Screening of cadmium-doped crystals for a chosen value of the substitution energy

Which of 14 cadmium-doped crystals reaches a substitution energy of 8.16 eV within 0.30 eV? I address this with PBEsol calculations in the unnamed plane-wave code, one candidate after another.

For each candidate, earlier calculations provide the change in volume per atom, which I list below.

| candidate | crystal structure | defect | change in volume (%) |
|---|---|---|---|
| Mg2InAgTe4 | I-42m | Cd-doped, cell of 40 atoms | -0.2 |
| Al2GaInP4 | R3m | Cd-doped, cell of 32 atoms | 1.0 |
| ZnCu2SiSe4 | Pmn2_1 | Cd-doped, cell of 32 atoms | 1.5 |
| AlPt2 | Pnma | Cd-doped, cell of 24 atoms | 1.7 |
| CuAgHgGeTe4 | I-4 | Cd-doped, cell of 40 atoms | 0.0 |
| WN | WC type | Cd-doped, cell of 36 atoms | 1.6 |
| Ca3InO | Pm-3m | Cd-doped, cell of 35 atoms | -0.5 |
| YScGaN3 | P3m1 | Cd-doped, cell of 24 atoms | 1.3 |
| CuInS2 | P-4m2 | Cd-doped, cell of 32 atoms | -0.2 |
| CoAg | R-3m | Cd-doped, cell of 32 atoms | 0.4 |
| MoP2 | Cmc2_1 | Cd-doped, cell of 36 atoms | 2.1 |
| AlCo2Si2 | P-3m1 | Cd-doped, cell of 45 atoms | 1.4 |
| Sc2GaInN4 | P2_1/m | Cd-doped, cell of 32 atoms | 2.0 |
| Si3N4 | P31c | Cd-doped, cell of 28 atoms | 5.0 |

For cadmium-doped crystals, earlier results indicate that the substitution energy is mostly higher where the change in volume per atom is larger. This guides my choice.

A first calculation for Cd-doped CuInS2 yields 0.28 eV. With the result below the target, I move to Cd-doped Si3N4, whose change in volume per atom of 5.0 % is larger. The calculation gives 8.19 eV. The value agrees with 8.16 eV within the tolerance, so this crystal is the answer to the search.